Among 12 crystals that contain lanthanum, the workflow seeks one with a formation energy within 0.080 eV/atom of -2.069 eV/atom, calculating the formation energy with MACE-MPA-0 in MACE for one candidate at a time. From earlier calculations, the candidates have the following values of volume per atom:

```json
[
  {"candidate": "LaCuPO", "structure": "R-3m", "volume per atom (Å³)": 17.48},
  {"candidate": "La2AlCu", "structure": "P4/mmm", "volume per atom (Å³)": 25.75},
  {"candidate": "LaIn2BO6", "structure": "R32", "volume per atom (Å³)": 13.15},
  {"candidate": "LaYRu4P4", "structure": "C2/m", "volume per atom (Å³)": 16.47},
  {"candidate": "La10Sn6ICl", "structure": "P-31m", "volume per atom (Å³)": 32.08},
  {"candidate": "La2MnGa6", "structure": "Fm-3m", "volume per atom (Å³)": 20.31},
  {"candidate": "LaCuSeO", "structure": "P4/nmm", "volume per atom (Å³)": 18.40},
  {"candidate": "La2PdPtSi4", "structure": "Amm2", "volume per atom (Å³)": 19.92},
  {"candidate": "LaAsO4", "structure": "I4_1/amd", "volume per atom (Å³)": 15.41},
  {"candidate": "LaLuYScO6", "structure": "R3", "volume per atom (Å³)": 16.01},
  {"candidate": "LaCoSi", "structure": "P4/nmm", "volume per atom (Å³)": 19.84},
  {"candidate": "LaGe3", "structure": "Cu3Au type", "volume per atom (Å³)": 22.05}
]
```

Within crystals that contain lanthanum, candidates with a larger volume per atom have mostly shown a higher formation energy in earlier results, which directs the selection. Run 1: LaLuYScO6, giving -3.632 eV/atom. Too low. A candidate with a larger volume per atom is next, LaGe3 (22.05 Å³), which gives -0.453 eV/atom. From a straight line through the last two runs, the target lies near a volume per atom of 18.98 Å³. LaCuSeO (18.40 Å³) is nearest among the rest and gives -2.099 eV/atom. The crystal therefore meets the target -2.069 eV/atom, which completes the search.